Calculations with LDA in Quantum ESPRESSO serve to determine the thickness of a film with (010) faces at which CsCN (Amm2) reaches a minimum direct gap of 4.635 eV, within 0.010 eV. The crystal structures had been relaxed with r2SCAN before these calculations. Calculations can be carried out only at the following settings: 8.6, 11.5, 14.4 and 17.2 Å.

A first run at 8.6 Å yields 4.724 eV.

With the first run at the end of the available range and its result too high, all remaining candidates lie on one side. 11.5 Å is tried next and gives 4.638 eV.

That result lies within the tolerance, so the search stops here after two runs.